### Finding the biaxial strain in the (001) plane that gives NbN (I4_1md) the wanted volume per atom

At what biaxial strain in the (001) plane does the volume per atom of NbN (I4_1md) come to 10.560 Å³, within 0.020 Å³? This is settled by calculations with VASP using PBE. In practice this question can only be addressed at -2.25, -1.5, -0.75 and 0 %, since these are the only settings at which runs are possible.

The search begins at 0 %, where the result is 10.937 Å³. The result so far was too high, and since stretching a crystal usually gives it more volume, the next run used −0.75 %, which gave 10.811 Å³.

Linear estimation from the two most recent results places the target near −2.24 %. The closest setting on offer is −2.25 %, where the result is 10.563 Å³. Since this meets the target of 10.560 Å³ within the tolerance, the search ended here, having required three runs in all.

For reference, the table below lists every run discussed so far, arranged in the sequence in which it was performed.

| strain (%) | volume per atom (Å³) |
|---|---|
| 0 | 10.937 |
| −0.75 | 10.811 |
| −2.25 | 10.563 |